The goal is a volume per atom of 23.87 Å³ for GeSn (Fmmm), within 0.02 Å³. We vary the biaxial strain in the (001) plane and calculate with MACE-MPA-0 in MACE. Calculations are available only at 0, +1.5, +3 and +4.5 %.

The first run, at +3 %, gives 24.14 Å³. The current result is too high. It is known that stretching a crystal usually gives it more volume. The search therefore moves to 0 %, which gives 23.86 Å³.

This is within the tolerance of the target, so the search stops. An interpolation between the runs places exactly 23.87 Å³ at about +0.11 %.